At which biaxial strain in the (010) plane does the density of HfWO5 (Pmn2_1) reach 7.49 g/cm³, within 0.01 g/cm³? Answered by PBEsol calculations in VASP. Runs are possible only at -1, -0.5, 0, +0.5 and +1 %.

The first setting, 0 %, gives 7.43 g/cm³. Value too low. Because stretching a crystal usually lowers its density, the search moves to -1 %. Result: 7.54 g/cm³. By a linear estimate the target lies at about -0.55 %. Next run at -0.5 %, the nearest setting: 7.49 g/cm³. The target of 7.49 g/cm³ is met within tolerance, so the search stops here.